**Selecting one of the crystals of space group Fmm2 by its density of states near the Fermi level**

The question here is which of 9 crystals of space group Fmm2 has a density of states near the Fermi level of 0.50 states/eV per atom, to within 0.02 states/eV per atom. I calculated the density of states near the Fermi level of the candidates one after another with PBE, using FLEUR. I took the crystal structures from earlier relaxations performed with PBEsol. The following table lists the mean atomic mass, already known for every candidate.

```
candidate  mean atomic mass (u)
Fe3PtB2                      64
FeCo2NiB2                    42
Ta2W2Mo                     165
FeCoNi2B2                    42
MnCoNi2B2                    42
Fe3NiB2                      41
Co5Cu3                       61
Ag2AuSn3                    128
CoNi2PtB2                    66
```

Among crystals of space group Fmm2, a higher mean atomic mass has in earlier calculations mostly gone together with a lower density of states near the Fermi level, and I relied on this to choose the next candidate.

1. The first candidate was MnCoNi2B2, for which I obtained a density of states near the Fermi level of 0.83 states/eV per atom.
2. Since the result is above the target, the next candidate was Ag2AuSn3, with a higher mean atomic mass of 128 u. This gave 0.35 states/eV per atom.
3. With the result too low, I selected CoNi2PtB2, which has a lower mean atomic mass of 66 u. It yielded 0.61 states/eV per atom.

The search did not yield a crystal with the target value of 0.50 states/eV per atom. From the trend in my results and the rule I followed, the mean atomic mass of such a crystal should lie between 66 u and 128 u, but no candidate that I have not yet computed falls there. The closest was CoNi2PtB2, with 0.61 states/eV per atom.